# Screening crystals of space group Amm2 for a target minimum direct gap

Runs with r2SCAN in VASP are made on 12 crystals of space group Amm2, one candidate at a time, to find one with a minimum direct gap of 2.1 eV to within 0.2 eV. The geometries used here come from an earlier relaxation with LDA. Each candidate's mean atomic mass is already on hand and is given in the table below.

| candidate | mean atomic mass (u) |
|---|---|
| HfWO5 | 63.19 |
| Ba2TiPbO6 | 62.57 |
| ZrSiO4 | 30.55 |
| WSnO5 | 54.65 |
| Sr2NbBiO6 | 57.31 |
| La2I3F3 | 89.44 |
| LiYS2O8 | 24.00 |
| BaSrZr2O6 | 50.34 |
| La2I3Br3 | 112.28 |
| NaLaZr2O6 | 44.03 |
| ZrWO5 | 50.72 |
| Hf3SnO8 | 65.18 |

The choice is steered by earlier results for crystals of space group Amm2, in which mean atomic mass and minimum direct gap mostly move in opposite directions, a higher mean atomic mass going with a smaller minimum direct gap.

The calculation for La2I3F3, the first candidate, gives 2.5 eV.

That is too high, so a crystal with a higher mean atomic mass is next: La2I3Br3, whose mean atomic mass is 112.28 u. It gives 2.2 eV.

This crystal is the one sought, and the search ends.